Reaching a target density in NbW7 (P-4m2) by varying the strain along [100] under uniaxial stress

To find the strain along [100] under uniaxial stress at which NbW7 (P-4m2) has a density of 17.762 g/cm³, within 0.020 g/cm³, a series of PBEsol calculations was run in VASP. Runs can be performed at -0.8, 0, +0.8 and +1.6 %, and at no settings in between.

At 0 %, the first calculation gives a value of 17.726 g/cm³. At this point the result is too low. It is known that stretching a crystal usually lowers its density. This points the search toward −0.8 %, where the value is 17.808 g/cm³. Both neighbouring settings, −0.8 % and 0 %, miss the tolerance, although the target of 17.762 g/cm³ lies between their results. The search therefore reports 0 % as the closest, with 17.726 g/cm³. Interpolating linearly between the two results gives an estimate of about −0.35 %.